### NbAs (I4_1md): finding the pressure that gives the wanted volume per atom

I wanted the pressure at which NbAs (I4_1md) has a volume per atom of 17.5 Å³, to within 0.1 Å³. To find it, I ran PBE in CP2K. The only settings available for runs are 0, 2.5, 5 and 10 GPa.

I began with 5 GPa and got 17.3 Å³. The result so far is too low. Since pressure lowers the volume per atom, I moved to 0 GPa, which gives 17.9 Å³. The linear estimate from the last two points is about 3.3 GPa. I ran the closest available setting, 2.5 GPa, and got 17.6 Å³. That is within the tolerance, so the search ends here.